The aim here is to find the strain along [11-20] under uniaxial stress at which GeBi2Sb2Te7 (P-3m1) has a density of 7.01 g/cm³, within 0.01 g/cm³. The density was calculated with rev-vdW-DF2 in VASP. Runs could be performed only at -4.5, -3, -1.5 and 0 %.

The search begins at -4.5 %, with a result of 7.05 g/cm³. At this point the value is too high. It is known that stretching a crystal usually lowers its density. Following this, we chose -1.5 %, which gives 6.97 g/cm³. Fitting a straight line to the last two points gives an estimate of about -3.0 %. The next run is at the nearest available setting, -3 %, and gives 7.01 g/cm³. This is within the tolerance of the target, and the search ends here.

The following table gives the complete list of runs, kept in the order in which they were done.

```json
[
  {"strain (%)": -4.5, "density (g/cm³)": 7.05},
  {"strain (%)": -1.5, "density (g/cm³)": 6.97},
  {"strain (%)": -3, "density (g/cm³)": 7.01}
]
```